At which share of Ga replaced by In does the volume per atom of GaS (P6_3/mmc) come to 21.2 Å³, to within 0.2 Å³? We answer this question with PET-OMat-S+D3(BJ) calculations in UPET 0.3.1. The admissible settings for a run are 0, 25, 62.5, 87.5 and 100 %. No other values can be treated.

The calculation at 25 %, our starting point, gives 22.5 Å³. This value is too high. One run alone cannot show which way to go, so we next calculate at 0 %, with the result 21.3 Å³. This value is close enough to 21.2 Å³, and the search is complete after two runs.